Using LDA in SIESTA 5.4.2, the biaxial strain in the (100) plane was adjusted from run to run to bring the effective electron mass of YTaO4 (P2/c) to 1.579 mₑ, within 0.005 mₑ. The available settings are limited to -3, -1.5, 0, +1.5 and +3 %.

The first run, at 0 %, gives 1.566 mₑ.

Too low so far. To establish the direction, a second point is taken at +1.5 %, which yields 1.579 mₑ. This is within the tolerance of the target, so the search ends here.